# Finding the biaxial strain in the (001) plane that gives Ti3Al8Mo (Imm2) a chosen density

Calculations with r2SCAN in VASP are used to answer one question: at which biaxial strain in the (001) plane does Ti3Al8Mo (Imm2) reach a density of 3.926 g/cm³, within 0.020 g/cm³? Not every setting can be computed. The runs are limited to -3, -1.5, 0, +1.5 and +3 %.

The search begins at 0 %, and this run gives 4.075 g/cm³. Here the result is too high. Since stretching a crystal usually lowers its density, we can tell where to look rather than guess. The next run uses +3 %, and it yields 3.934 g/cm³. We are now within the tolerance, and the search is complete.